The biaxial strain in the (001) plane at which NiCu (P4/mmm) has a minimum optical phonon frequency of 197 cm⁻¹ (tolerance 1 cm⁻¹) is determined from a series of PBEsol calculations with the unnamed plane-wave code. Calculations are available only at -2.4, -1.6, -0.8 and 0 %.

At 0 %, the calculation yields 202 cm⁻¹. The value from the first run, taken at the outermost setting, was too high. This left one side of the range open, and -0.8 % was tried next, with the result 198 cm⁻¹. This meets the target within the tolerance. No further runs were made.